The question here is at which share of Cd replaced by Hg the formation energy of Cd2PbTe2Se (Cm) reaches -0.3488 eV/atom, within 0.0080 eV/atom. Calculations with PBEsol in VASP answer it. Since the calculations can only be done at 0, 25, 50, 75 and 100 %, the question really comes down to which of these settings gets closest.

Starting at 25 %, the value is -0.3268 eV/atom. The value is too high, but a single run cannot show which way the setting should change. A second run at 75 % gives -0.2340 eV/atom. That step went the wrong way, so the next run is at 0 %, on the other side. It gives -0.3660 eV/atom. Between 0 % and 25 % there is no setting left to try, and neither result is within the tolerance of the target. The target, -0.3488 eV/atom, lies between them. The nearest result is that of 0 %, -0.3660 eV/atom, and a linear interpolation puts the crossing at about 11 %.